At which pressure does the lattice parameter b of Zn2Hg2TeSe3 (Pm) come to 4.079 Å, within 0.007 Å? We answer this with PET-MAD-S 1.6+D3(BJ) calculations in UPET. Calculations can be run at 0, 2, 4 and 6 GPa and at no other settings.

The first result, at 2 GPa, is 4.145 Å. So far the result is too high, and pressure usually shortens the lattice parameters. The search therefore moves to 4 GPa, giving 4.095 Å. Right direction, too short a step. We continue to 6 GPa and get 4.060 Å. Outcome: no suitable setting. The results for the neighbours 4 GPa and 6 GPa enclose 4.079 Å, both outside the tolerance. 4 GPa is closest, giving 4.095 Å. The line through both results meets the target at roughly 4.9 GPa.